## Matching a target Fermi velocity in TaWN2 (Imm2) through the biaxial strain in the (001) plane

At what biaxial strain in the (001) plane does TaWN2 (Imm2) get a Fermi velocity of 5.27 ×10⁵ m/s, within 0.01 ×10⁵ m/s? Calculations with PBE in VASP answer that. The available runs are at 0, +0.5, +1 and +1.5 %, and computing at any other setting was not possible.

At 0 %, the first calculation comes out at 5.36 ×10⁵ m/s. With the first run at the end of the range already too high, the search could only move one way. Running +0.5 % gave 5.32 ×10⁵ m/s. The last two results, joined by a straight line, hit the target at roughly +1.13 %. So next is +1 %, giving 5.27 ×10⁵ m/s. That is within tolerance of the target, so the search stops here.